The task was to find the thickness of a hydrogen-capped film with (110) faces at which the minimum direct gap of SiC (zinc blende) reached 1.68 eV, within 0.06 eV. This was answered with calculations using PBEsol in GPAW with local orbitals. The geometries came from an earlier relaxation with PBE. Runs could be carried out only at 4.6, 7.7, 10.8 and 13.9 Å.

The first run, at 4.6 Å, gave 2.91 eV. The first result, obtained at the end of the available range, was too high. Only one direction was left to search, and 10.8 Å was tried next. It gave 1.85 eV. Since the last step had not gone far enough, the next run was at 13.9 Å. The result was 1.69 eV. With this result inside the tolerance, the search was complete after three runs.